**Finding the strain along [111] under uniaxial stress that gives InTe (rock salt) a target mean nearest-neighbour distance**

Runs with PET-OMAD-S in UPET are used to find the strain along [111] under uniaxial stress at which the mean nearest-neighbour distance of InTe (rock salt) equals 3.0698 Å within 0.0007 Å. Calculations are available only at the following settings: -2.4, -1.2, 0, +1.2 and +2.4 %.

Starting at 0 %, the run gives 3.0734 Å. The value so far is too high. Since stretching a crystal usually moves its atoms apart, the next run moves to -2.4 %, which gives 3.0679 Å. The last two runs, joined by a straight line, point to about -1.6 %. The run at -1.2 %, the nearest setting, gives 3.0703 Å. That falls within the tolerance, which ends the search. It took three runs in total.